Which of these 11 crystals that contain gallium has an elastic constant C12 of 68.7 GPa, within 5.0 GPa? We calculate the elastic constant C12 one candidate at a time with PET-OMAD-S+D3(BJ) in UPET 0.3.1. From previous calculations we know the mean nearest-neighbour distance for every candidate. Here they are:

```
candidate,structure,mean nearest-neighbour distance (Å)
AlGa2As3,P3m1,2.428
Al2GaSb2As,I-4m2,2.539
Al4GaInN6,R3,1.906
GaAg2BSe4,I-4,2.228
GaAlAs2,P-4m2,2.431
GaAlP2,R3m,2.339
Sc2AlGa2N5,R3m,2.116
AlGa2Sb3,P3m1,2.617
Ga5In2P7,R3m,2.356
AlGa3B4P4N4,P-6m2,1.829
Sc2Ga3InN6,P-3m1,2.153
```

In earlier results for crystals that contain gallium, those with a larger mean nearest-neighbour distance have tended to show a lower elastic constant C12, and we use that to choose the next candidate.

1. The search opens with Al4GaInN6. Its elastic constant C12 is 135.7 GPa.
2. To bring the value down to the target, we chose a crystal with a larger mean nearest-neighbour distance, namely GaAg2BSe4 at 2.228 Å. The result is 70.1 GPa.

That matches the target of 68.7 GPa, so this crystal is our answer and the search is done.